Calculations with SevenNet-0, run in SevenNet, are used here to find the strain along [110] under uniaxial stress that brings the density of Ba2CeZrO6 (P4/mmm) to 6.028 g/cm³ within 0.007 g/cm³. Here the choice is restricted: a run can be set up at -1.2, 0, +1.2 and +2.4 %, but nowhere else.

Starting at 0 %, the calculation gives 6.006 g/cm³. It is well established that stretching a crystal usually lowers its density. Given that the current value is too low, -1.2 % is the natural next choice, and it yields 6.042 g/cm³. Neither -1.2 % nor 0 % lands within the tolerance, although these neighbouring settings give results on either side of 6.028 g/cm³. The nearer one is -1.2 %, with 6.042 g/cm³. Interpolating in a straight line, the target would be reached at about -0.7 %.